## Adjustment of share of Pb replaced by Hg toward a set lattice parameter c for SnPb3S4 (Cmmm)

This search sought the share of Pb replaced by Hg giving SnPb3S4 (Cmmm) a lattice parameter c of 4.20 Å, within 0.01 Å. All runs used r2SCAN with the unnamed plane-wave code. Runs were possible only at 0, 33.3, 66.7 and 100 %.

Run 1 was made at 66.7 % and gave 4.03 Å. The value was below the target. With a single run the direction was unknown, so a second run followed at 33.3 %, giving 4.11 Å.

The result moved toward the target but fell short. A run further on, at 0 %, gave 4.20 Å. The result fell inside the tolerance, so no further runs were made. The search took three runs.

All runs described above are listed below in the order in which they were made.

<table>
<tr><th>share replaced (%)</th><th>c (Å)</th></tr>
<tr><td>66.7</td><td>4.03</td></tr>
<tr><td>33.3</td><td>4.11</td></tr>
<tr><td>0</td><td>4.20</td></tr>
</table>